Aim: the volume per atom that brings the pressure of O (diamond) to 0.7 GPa, within 0.7 GPa. Method: PBE in VASP 6.6.1. I can run the calculations only at the following settings: 9.138, 10.23, 10.468 and 10.681 Å³.

At 10.23 Å³, the first calculation yields 5.4 GPa. The result so far is too high. Since a smaller volume means a higher pressure, I move to 10.468 Å³, which gives 2.4 GPa. I estimate the target at about 10.60 Å³ with a straight line through the previous two runs. Running at 10.681 Å³, the nearest setting, I obtain 0.7 GPa. The result lies within the tolerance. I end the search after three runs.